Tuning the Fermi velocity of Cd2Rh (P4/mmm) by biaxial strain in the (001) plane

For Cd2Rh (P4/mmm), the question is which biaxial strain in the (001) plane gives a Fermi velocity of 7.78 ×10⁵ m/s, with a tolerance of 0.04 ×10⁵ m/s. The runs use PBEsol in Quantum ESPRESSO. Calculations are available only at -0.8, 0, +0.8 and +1.6 %.

The search begins at 0 %, which gives 7.48 ×10⁵ m/s. The result lies below the target. Since one run cannot show the direction, a second one is made at +1.6 %. It yields 6.92 ×10⁵ m/s. On a straight line through the last two runs, the target falls at roughly -0.86 %. The next run is therefore at -0.8 %, which gives 7.78 ×10⁵ m/s. The result is within the tolerance, and with that the search is complete after three runs.